The question addressed here is which strain along [110] under uniaxial stress yields a mean nearest-neighbour distance of 2.515 Å for GaInAs2 (P-4m2), within 0.001 Å. It is answered by PBEsol calculations in the unnamed code. Runs are possible at 0, +1, +2 and +3 % only, and no other settings were considered.

The search is started at 0 %, which yields 2.512 Å.

It is known that stretching a crystal usually moves its atoms apart. With the value so far too low, +1 % was therefore calculated next, giving 2.515 Å.

The result therefore agrees with the target of 2.515 Å within the tolerance, so no further runs were made. In total, two runs were required.